At which pressure does the lattice parameter c of Zr3HfO8 (P4/mmm) reach 9.9865 Å, within 0.0040 Å? Calculations with LDA in Quantum ESPRESSO are used to find out. The accessible settings are limited to 0, 1.5, 3, 4.5 and 6 GPa.

At 0 GPa, the starting point, the result is 10.0420 Å.

The current result is too high, and pressure usually shortens the lattice parameters. This points to 1.5 GPa as the next setting. The run there gives 10.0238 Å.

A straight line through the last two runs reaches the target at about 4.6 GPa. The nearest available setting is 4.5 GPa, which gives 9.9887 Å.

This meets the tolerance. The search is complete.

The table gives every run in order of execution.

```
pressure (GPa)    c (Å)
0               10.0420
1.5             10.0238
4.5              9.9887
```